A search over crystals that contain scandium for a given effective hole mass

Which of these 12 crystals that contain scandium has an effective hole mass of 2.1 mₑ, within 0.1 mₑ? To find out, I calculate the effective hole mass for one candidate at a time with LAK in VASP 6.6.1. The relaxation of the structures was done separately, with PBEsol, before these calculations.

For reference, these are the minimum direct gaps of the candidates, known from earlier calculations:

```
candidate   structure  minimum direct gap (eV)
Y2Sc2GaN5          Cm                     1.78
MgScGaO4          R3m                     4.21
Y2ScAlN4         C2/m                     1.88
YSc2AlN4           Pm                     2.65
ScInN2            R3m                     2.05
ScAlGaN3         P3m1                     2.73
YSc5N6           P2/m                     0.53
Sc2AlN3          Imm2                     3.10
ScAl2GaN4       P-42m                     4.34
Sc2AlIn2N5        R3m                     2.28
ScZn2CuS4       I-42m                     2.37
Y2ScInN4          R3m                     2.09
```

For crystals that contain scandium, earlier results suggest that the minimum direct gap and the effective hole mass mostly rise together: a larger minimum direct gap tends to mean a larger effective hole mass. I chose the candidates with this in mind.

Starting with YSc5N6, the result was 0.4 mₑ. Too low, so the search moved to a larger minimum direct gap. The next candidate, Sc2AlN3 with 3.10 eV, gave 2.1 mₑ. Since that is close enough to 2.1 mₑ, this crystal is the one the search was meant to find, and the search ends after two runs.